# The biaxial strain in the (0001) plane at which SnS2 (CdI2 type) reaches a given in-plane stress

At which biaxial strain in the (0001) plane does the in-plane stress of SnS2 (CdI2 type) reach -1.9 GPa, within 0.2 GPa? Calculations with MACE-MPA-0+D3(BJ) in MACE 0.3.16 answer this. Only a discrete set of settings can be examined here, namely -1, -0.5, +0.5 and +1 %.

The search starts at -0.5 %, where the calculation gives -0.9 GPa.

The value so far is too high. Since more stretching needs more tensile stress, the next setting lies on the side that corrects this, and it is -1 %. It gives -1.9 GPa.

The result meets the target of -1.9 GPa within the tolerance, which ends the search after two runs.